The question is which of 8 films with (11-20) faces that contain nitrogen has a minimum direct gap equal to 1.2 eV to within 0.1 eV. Candidates are calculated one after another with PBEsol, using VASP 6.6.1. Values of mean nearest-neighbour distance for all candidates are available from earlier calculations and are given in the table.

| candidate | crystal structure | film | mean nearest-neighbour distance (Å) |
|---|---|---|---|
| BN(11-20) | wurtzite | 7.6 Å | 1.4948 |
| AlB2N3(11-20) | P3m1 | 5.5 Å | 1.5021 |
| Al2Ga5In3N10(11-20) | – | 8 Å, Al at the surface | 1.9136 |
| AlIn3N4(11-20) | P3m1 | 3.4 Å | 1.9518 |
| B3PN2(11-20) | P3m1 | 5.5 Å | 1.5125 |
| NaTaN2(11-20) | R-3m | 7.8 Å | 2.1169 |
| ScGaN2(11-20) | R-3m | 9.3 Å | 2.0307 |
| ScAlInN3(11-20) | P3m1 | 9.4 Å | 2.0548 |

In earlier results for films with (11-20) faces that contain nitrogen, crystals with a larger mean nearest-neighbour distance mostly had a smaller minimum direct gap, and this is used to direct the search.

The search begins with AlIn3N4(11-20), which gives 1.5 eV.

To lower the result, ScGaN2(11-20) is chosen, whose mean nearest-neighbour distance is larger (2.0307 Å). Its value is 1.2 eV.

This is the crystal that was looked for. No further candidates are examined.